The task is to find the strain along [0001] under uniaxial stress at which the transverse strain of CdSe (wurtzite) reaches 0.164 %, within 0.030 %, using PET-OMat-S+D3(BJ) calculations in UPET 0.3.1. Runs are possible at -1, -0.5, +0.5 and +1 % only, so the answer has to be one of these settings.

With the setting at +1 %, the first result is -0.327 %. With the value too low, the choice of the next setting follows from the fact that a crystal that is stretched in one direction usually shrinks across it. It is -0.5 %, with a result of 0.160 %. This is within the tolerance, and the search ends after two runs.